The aim here is to find the biaxial strain in the (100) plane at which B2SbAs (P-4m2) has a mean nearest-neighbour distance of 2.1742 Å to within 0.0010 Å. We address this with rev-vdW-DF2 in VASP. Runs are available at 0, +1, +2 and +3 % and at no other settings.

A first run at 0 % returns 2.1549 Å. The value so far is too low. Since stretching a crystal usually moves its atoms apart, the next run moved to +2 %, which gave 2.1741 Å. That result lies within the tolerance, and no further runs were needed. The search took two runs in total.